At which biaxial strain in the (001) plane does the minimum direct gap of AlGa3O6 (Cm) reach 2.800 eV, within 0.010 eV? This section answers the question with LDA calculations in GPAW 26.7.0. Before these calculations, the structures had been relaxed with another method, PBEsol. The set of allowed settings is limited to -0.75, 0, +0.75 and +1.5 %.

The search begins with a run at 0 %, which gives 2.711 eV.

The result lies too low. One point alone does not show the trend, so we add a run at −0.75 %, which yields 2.798 eV. Since this is close enough to 2.800 eV, the search is complete.